Setting the pressure to get the target minimum direct gap for BPO4 (I-4)

The question was what pressure brings the minimum direct gap of BPO4 (I-4) to 8.000 eV, give or take 0.020 eV. I searched for the answer with PW91 in Quantum ESPRESSO 7.5. The structures themselves come from an earlier relaxation with PBEsol. Of all the settings, only 0, 1.5, 3 and 4.5 GPa are open to me for runs.

I started at 0 GPa and got 7.672 eV. The value from my first run was too low, and that run had used the last setting available in that direction. That left one side only, so I tried 3 GPa and got 7.996 eV. This is close enough to 8.000 eV, and the search ended with that run.